To find the biaxial strain in the (001) plane at which Mo4Se7S (Pm) has a density of 6.43 g/cm³ within 0.03 g/cm³, runs at several settings are calculated with PET-MAD-S 1.6+D3(BJ) in UPET. Calculations are available only at -3, -1.5, 0, +1.5 and +3 %.

The search begins at +3 %, which gives 6.27 g/cm³. The value found up to this point is too low. Stretching a crystal usually lowers its density, so the search moves to 0 %, where the result is 6.58 g/cm³. A linear estimate from the two latest runs gives about +1.5 %. Running at +1.5 %, the closest available setting, yields 6.42 g/cm³. The target is reached within the tolerance, and the search finishes here.